At which biaxial strain in the (001) plane does the density of CsF (rock salt) come to 4.65 g/cm³, within 0.01 g/cm³? The question is addressed by calculations with PBEsol, carried out in GPAW. Runs can be carried out at 0, +1, +2 and +3 %, and at no other settings.

Starting at 0 %, the calculation returns 4.76 g/cm³. It is known that stretching a crystal usually lowers its density. With the current value too high, the search therefore continues at +1 %, where the result is 4.69 g/cm³.

A straight line through the last two runs reaches the target at about +1.6 %. The nearest available setting is +2 %, which gives 4.63 g/cm³. The target 4.65 g/cm³ falls between the results for +1 % and +2 %, which are adjacent settings. Both miss the tolerance. Closest: +2 %, at 4.63 g/cm³. A straight line between the two results crosses the target near +1.7 %.